## Among crystals of four elements, one crystal with the wanted minimum direct gap

Which of 10 crystals of four elements has a minimum direct gap of 2.21 eV, within 0.07 eV? The minimum direct gap is calculated with PBE in VASP, one candidate at a time. From earlier calculations, the candidates have the following values of mean nearest-neighbour distance.

| candidate | structure | mean nearest-neighbour distance (Å) |
|---|---|---|
| MgCd3SeS3 | R3m | 2.545 |
| RbInSiO4 | P6_3 | 1.903 |
| HfSi2SnO8 | I-4m2 | 1.723 |
| Sc2Al2BN5 | R3m | 1.844 |
| Al5Sb2As2P | Imm2 | 2.488 |
| Zr2SbAs3S12 | Pm | 2.259 |
| Y2VAlO7 | Cm | 1.839 |
| Mn2ZnCdSe4 | Pm | 2.539 |
| Ti2SnPb3O9 | P4mm | 2.038 |
| LiAg3Br2Cl2 | P4mm | 2.694 |

For crystals of four elements, previous results indicate that the minimum direct gap is mostly smaller where the mean nearest-neighbour distance is larger. Candidates are chosen accordingly.

Starting with Al5Sb2As2P, the result is 0.64 eV. Since the result is too low, Sc2Al2BN5 is chosen next for its smaller mean nearest-neighbour distance of 1.844 Å. The result is 2.16 eV. This lies within the tolerance of the target, and the crystal is the one looked for. The search ends after two runs.